# Tuning the maximum zone-centre phonon frequency without LO shift of Sr2IBr3 (P-6m2) by biaxial strain in the (10-10) plane

For Sr2IBr3 (P-6m2), the biaxial strain in the (10-10) plane is sought at which the maximum zone-centre phonon frequency without LO shift comes to 179.9 cm⁻¹, with a tolerance of 1.0 cm⁻¹. Each run uses LDA as implemented in VASP. The available runs are restricted to the settings 0, +0.75, +1.5 and +2.25 %.

The search starts at 0 %, where the result is 189.3 cm⁻¹.

Because the initial run was made at the extreme setting and its value was too high, the search could continue in one direction only. At +0.75 % the value is 180.0 cm⁻¹. The result agrees with the target of 179.9 cm⁻¹ within the tolerance, so no further run is needed.